Searching crystals that contain niobium for a target formation energy

Candidates from a set of 13 crystals that contain niobium are calculated one at a time with PBE+D3(BJ) in VASP, until one shows a formation energy of -0.59 eV/atom within 0.06 eV/atom. We collect the volume per atom of the candidates, taken from earlier calculations, in the following table.

| candidate | structure | volume per atom (Å³) |
|---|---|---|
| TaNb3O8 | P2/m | 12.1 |
| NbWMo2S8 | P-6m2 | 17.6 |
| Nb2TeSeS2 | P3m1 | 20.8 |
| HfNbMo2S8 | P-6m2 | 18.6 |
| TiNbSnSe6 | Cm | 22.5 |
| Ta2NbTe4Se2 | Cm | 23.7 |
| Nb2TeS3 | Pmn2_1 | 20.5 |
| ScNbP2Br2 | Pm | 22.7 |
| NbMoO4 | Cm | 11.8 |
| TaNbW2Se8 | P3m1 | 20.6 |
| Nb2PdSe3S3 | Cm | 19.8 |
| NbPt2Te6 | C2/m | 25.4 |
| NbInS4 | P-6m2 | 20.1 |

Earlier results for crystals that contain niobium show that those with a larger volume per atom mostly have a higher formation energy, and this trend guides the choice among the candidates.

The first candidate, NbWMo2S8, gives -1.02 eV/atom. This is too low, so we turn to a crystal with a larger volume per atom: TaNbW2Se8, with 20.6 Å³, gives -0.68 eV/atom. The last two results place the target at a volume per atom of about 21.4 Å³ on a straight line. Nearest among the remaining crystals is Nb2TeSeS2 (20.8 Å³), which gave -0.88 eV/atom. The calculation for Nb2TeSeS2 runs against the rule of thumb and moves away from the target, so factors besides volume per atom play a role. We continue. Since the result is too low, the next candidate has a larger volume per atom. For ScNbP2Br2 (22.7 Å³), we obtain -0.91 eV/atom. For ScNbP2Br2, the value departs from the target instead of approaching it, so volume per atom only partly guides the choice. We proceed with further candidates. To bring the value up, we select NbPt2Te6, whose volume per atom of 25.4 Å³ is larger, and obtain -0.26 eV/atom. A linear estimate from the last two points suggests a volume per atom near 24.0 Å³. The closest remaining candidate is Ta2NbTe4Se2, at 23.7 Å³, giving -0.54 eV/atom. This crystal is the one sought, and the search ends.